# A crystal with the target maximum zone-centre phonon frequency without LO shift among crystals that contain gallium

I want to find which of 10 crystals that contain gallium has a maximum zone-centre phonon frequency without LO shift of 390.31 cm⁻¹, within 3.00 cm⁻¹. I calculate the maximum zone-centre phonon frequency without LO shift one candidate at a time with GFN1-xTB in tblite. Below is the volume per atom of each candidate, taken from earlier calculations.

<table>
<tr><th>candidate</th><th>volume per atom (Å³)</th></tr>
<tr><td>Ga2AsP (C2)</td><td>23.204</td></tr>
<tr><td>Ga4SbAs2P3 (R3m)</td><td>24.040</td></tr>
<tr><td>Ga8SbP7 (Cm)</td><td>23.213</td></tr>
<tr><td>Ga2InAsP2 (Imm2)</td><td>23.739</td></tr>
<tr><td>Al3Ga4BiAs6 (I-4m2)</td><td>24.978</td></tr>
<tr><td>AlGaInP3 (Imm2)</td><td>23.144</td></tr>
<tr><td>Al5Ga2Sb2As5 (R3m)</td><td>23.606</td></tr>
<tr><td>Al3GaIn3P7 (R3m)</td><td>23.613</td></tr>
<tr><td>ScGa3In4N8 (Pm)</td><td>13.729</td></tr>
<tr><td>Ga5InP6 (Cm)</td><td>22.910</td></tr>
</table>

Among crystals that contain gallium, a larger volume per atom has mostly gone with a lower maximum zone-centre phonon frequency without LO shift in earlier results, so I let that guide which candidate to try.

The first run, on Ga2AsP, gives 318.82 cm⁻¹.

That is too low, so I take a crystal with a smaller volume per atom: Ga5InP6, with 22.910 Å³. It gives 358.17 cm⁻¹.

The result is too low. Next is ScGa3In4N8, whose volume per atom is smaller at 13.729 Å³, and it gives 563.42 cm⁻¹.

I am closing this search without a match. From the results so far and the rule that guided the search, the crystal I am looking for should have a volume per atom between 13.729 Å³ and 22.910 Å³, but none of the untried candidates falls in that range. The closest result was that of Ga5InP6, at 358.17 cm⁻¹.